This example searches 8 point defects in crystals that contain yttrium for a maximum gap near the Fermi level of 3.5 eV, within 0.1 eV. Using CP2K with PBE, we calculate the candidates one by one. We begin with what is already known. Earlier calculations provide the change in volume per atom for every candidate, and these values are collected here.

```
candidate	crystal structure	defect	change in volume (%)
CsCaYTe3	Cmcm	Bi-doped, cell of 36 atoms	0.58
YGa3N4	P3m1	Si-doped, cell of 32 atoms	-0.61
YF3	ReO3 type	In-doped, cell of 32 atoms	-1.42
YTaO4	P2_1	Hf-doped, cell of 24 atoms	-2.05
NaYF4	R-3m	Ti-doped, cell of 24 atoms	-3.96
KYSO	Pmm2	12.5% Cl	4.30
Y2TaNbO8	C2	12.5% N	1.20
Y2ScInN4	R3m	25% O	-0.91
```

For point defects in crystals that contain yttrium, a larger change in volume per atom has mostly gone together with a smaller maximum gap near the Fermi level in earlier results. We use this to decide which candidate to try.

1. We begin with Bi-doped CsCaYTe3. Its maximum gap near the Fermi level comes out as 1.0 eV.
2. Below the target: a smaller change in volume per atom is needed, and Ti-doped NaYF4, at -3.96 %, gives 4.1 eV.
3. This is above the target. A larger change in volume per atom should help. Hf-doped YTaO4 has a change in volume per atom of -2.05 %, and its result is 3.4 eV.

This crystal therefore meets the target, and the search stops after three runs.